### Adjustment of biaxial strain in the (100) plane to reach the required mean nearest-neighbour distance of Mg2ZnO3 (I4/mmm)

This memo records a search for the biaxial strain in the (100) plane at which Mg2ZnO3 (I4/mmm) has a mean nearest-neighbour distance of 2.1146 Å, within 0.0020 Å, using PBEsol in VASP. Runs are available only at the following settings: -1, -0.5, 0, +0.5 and +1 %.

Run 1 at 0 %: 2.1047 Å. The current value is too low. Since stretching a crystal usually moves its atoms apart, the next run uses +0.5 %. It gives 2.1141 Å. The result meets the target of 2.1146 Å within tolerance. The search ends after two runs.